### Screening crystals that contain titanium for a chosen Fermi velocity

The task is to find, among 14 crystals that contain titanium, a crystal with a Fermi velocity of 6.06 ×10⁵ m/s, give or take 0.20 ×10⁵ m/s. We compute the candidates one by one with revPBE in Elk. Before the calculations, the structures were relaxed with PBEsol.

We already have the mean atomic mass for each crystal, listed below.

```
candidate   structure  mean atomic mass (u)
TiAl2        fluorite                  33.9
Ti2CuRu        P4/mmm                  65.1
TiAl3      Cu3Au type                  32.2
TiNbAsC        P4/mmm                  56.9
Ti3Hg      Cu3Au type                  86.0
TiWC             P3m1                  81.2
TiW         CsCl type                 115.9
TiN         rock salt                  30.9
TiNi           P4/nmm                  53.3
TiNbCN         P4/mmm                  41.7
HfTi             R-3m                 113.2
TiNbPC         P4/mmm                  45.9
HfTi        CsCl type                 113.2
TiCu           P4/nmm                  55.7
```

For crystals that contain titanium, those with a higher mean atomic mass mostly have a lower Fermi velocity. We use this to choose the next candidate.

First candidate: TiNbAsC, with 5.47 ×10⁵ m/s. Below target. TiNbCN has a lower mean atomic mass, 41.7 u, and gives 7.19 ×10⁵ m/s. The linear estimate is a mean atomic mass of about 51.7 u. The closest remaining candidate is TiNi, at 53.3 u, which gives 2.27 ×10⁵ m/s. From the last two results, a straight line gives about 44.4 u for the mean atomic mass. We take TiNbPC (45.9 u) and get 5.96 ×10⁵ m/s. This is the crystal we wanted. We stop here.